## Films with (11-20) faces screened by ionisation energy

Calculations with r2SCAN+rVV10 in the unnamed code are used to find which of 11 films with (11-20) faces has an ionisation energy of 6.6 eV. Candidates are taken one by one, and a deviation of up to 0.1 eV is accepted.

The band gap of each candidate is known from earlier calculations:

| candidate | crystal structure | film | band gap (eV) |
|---|---|---|---|
| CdPbTe2(11-20) | R-3m | 11.2 Å | 0.221 |
| Pb5Te3Se2(11-20) | R-3m | 4.5 Å | 1.521 |
| MgZn3O4(11-20) | P3m1 | 8.2 Å | 2.076 |
| LiTaO3(11-20) | R3c | 5.2 Å | 4.428 |
| Zn4TeSe2S(11-20) | P3m1 | 10.0 Å | 2.154 |
| Al2PN(11-20) | P3m1 | 8.7 Å | 1.502 |
| WSiC2(11-20) | P3m1 | 4.6 Å | 0.318 |
| LaY3O6(11-20) | P3m1 | 3.7 Å | 3.252 |
| NaCoO2(11-20) | R-3m | 8.7 Å | 0.512 |
| MgCdS2(11-20) | P3m1 | 8.1 Å | 2.976 |
| InGaZnO4(11-20) | R3m | 8.4 Å | 1.877 |

The search relies on a trend seen in earlier results for films with (11-20) faces. Those with a larger band gap mostly have a higher ionisation energy.

The first candidate is Al2PN(11-20). Its ionisation energy comes out as 5.2 eV. The value lies below the target, so the next candidate needs a larger band gap. LaY3O6(11-20), with 3.252 eV, gives 4.7 eV. Contrary to the rule of thumb, LaY3O6(11-20) takes the value away from the target. So the band gap does not settle everything. The search proceeds. Since the value is too low, LiTaO3(11-20) is chosen next for its larger band gap, 4.428 eV. It gives 6.6 eV. This crystal meets the target, which ends the search after three runs.